For Si (diamond), we look for the share of Si replaced by Ge that gives a Young's modulus of 122 GPa (within 3 GPa). Calculations with SevenNet-l3i5 in SevenNet 0.13.0 will tell us. Runs are possible at 0, 25, 50, 75 and 100 %, and at no other setting.

We start at 75 %. The result is 87 GPa. The value is below the target. With a single point we cannot yet see the direction. We try 100 %. The result is 70 GPa.

Draw a straight line through the last two runs. It reaches the target at about 24 %. The nearest available setting is 25 %. It gives 113 GPa. A linear estimate gives about 9 %. We pick 0 %, the closest available setting. The run gives 123 GPa. This is within the tolerance, and the search ends. In total we made four runs.